**A screen of crystals of two elements by band gap**

This part of the data set asks which of 10 crystals of two elements has a band gap of 0.952 eV, within 0.200 eV. The band gap is calculated for one candidate at a time with PBEsol+D3(BJ) in Quantum ESPRESSO 7.5. The calculations use structures that had first been relaxed with PBEsol.

For every candidate, the mean atomic mass is already known. It is given in the following table.

\begin{tabular}{lr}
\hline
candidate & mean atomic mass (u) \\
\hline
Ga2O3 (R-3c) & 37.49 \\
Si3N4 (P6\_3/m) & 20.04 \\
InP (zinc blende) & 72.90 \\
Ag3Au (Cu3Au type) & 130.15 \\
GaP (zinc blende) & 50.35 \\
InSe (Pnnm) & 96.90 \\
InS (Pnnm) & 73.44 \\
AlP (zinc blende) & 28.98 \\
CdS (zinc blende) & 72.23 \\
SiO2 (rutile) & 20.03 \\
\hline
\end{tabular}

Among crystals of two elements, earlier results suggest that the band gap mostly falls as the mean atomic mass rises. The search uses this to choose the next candidate.

The search begins with Ag3Au, which gives 0.000 eV. The last result is too low, so a crystal with a lower mean atomic mass is next: InSe, whose mean atomic mass is 96.90 u. It gives 0.264 eV. Too low, so the next choice is InP, whose mean atomic mass is lower (72.90 u). The result is 0.545 eV. A linear estimate from the last two results places the target near a mean atomic mass of 38.14 u. The closest remaining candidate is Ga2O3, at 37.49 u. It gives 2.731 eV. By a linear estimate from the last two results, the target corresponds to a mean atomic mass near 66.31 u. The closest remaining candidate is CdS (72.23 u), which yields 0.973 eV. This is the crystal that was looked for, found after five runs.